Candidate by candidate, LDA calculations in SIESTA test 11 crystals of 5 elements for a band gap within 0.070 eV of 3.004 eV.

The search can draw on the mean atomic mass, known for all candidates and listed below.

| candidate | structure | mean atomic mass (u) |
|---|---|---|
| BaZrNbPbO6 | P4mm | 62.47 |
| Mg2ZnHgTe3S | Pmm2 | 91.18 |
| Al2Ga2In4Se5S3 | Pm | 71.48 |
| Al3Ga3SbAs3P2 | Cm | 58.22 |
| Mg3Zn3TeSe3S2 | P31m | 58.14 |
| BaCaScTaO6 | F-43m | 49.93 |
| AlIn3SbAsP2 | Ima2 | 78.76 |
| Ga2In2SbAsP2 | Pm | 78.46 |
| Ta2Nb2RuMoN6 | P-6 | 69.06 |
| AlGa2In5Te3Se5 | Pm | 94.89 |
| Nb3WTeSe4S3 | Cm | 83.52 |

In earlier results for crystals of 5 elements, candidates whose mean atomic mass is higher mostly have a band gap that is smaller. This guides which one the search tries.

1. We begin with Al2Ga2In4Se5S3, which gives 0.802 eV.
2. Since the value lies below the target, we choose Mg3Zn3TeSe3S2 for its lower mean atomic mass, 58.14 u. Its result is 1.805 eV.
3. That is too low, so we pick a crystal with a lower mean atomic mass: BaCaScTaO6, with 49.93 u. It gives 3.027 eV.

This crystal fits the target, and the search finishes after three runs.